Which of 9 crystals of space group Pmma has a density of 3.2 g/cm³, within 0.2 g/cm³? The density is calculated with rev-vdW-DF2 in VASP 6.6.1, one candidate at a time. The candidates are listed below together with their known mean atomic mass.

| candidate | mean atomic mass (u) |
|---|---|
| WMoTe4 | 131.70 |
| InBN2 | 38.41 |
| BSbN2 | 40.15 |
| MgCl2 | 31.74 |
| AlBN2 | 16.45 |
| GaAlN2 | 31.18 |
| AlBSb2 | 70.33 |
| WSnO5 | 54.65 |
| GeH4 | 15.33 |

The choice is guided by earlier results for crystals of space group Pmma, in which the density is mostly higher where the mean atomic mass is higher.

The first crystal calculated is InBN2, with a density of 5.0 g/cm³.

Too high a value calls for a lower mean atomic mass, and AlBN2, with 16.45 u, is calculated next, yielding 2.3 g/cm³.

A straight line through the last two results puts the target at a mean atomic mass of about 23.77 u. Of the remaining candidates, GaAlN2 comes nearest (31.18 u) and gives 3.3 g/cm³.

The crystal looked for is thus identified, its result matching the target of 3.2 g/cm³.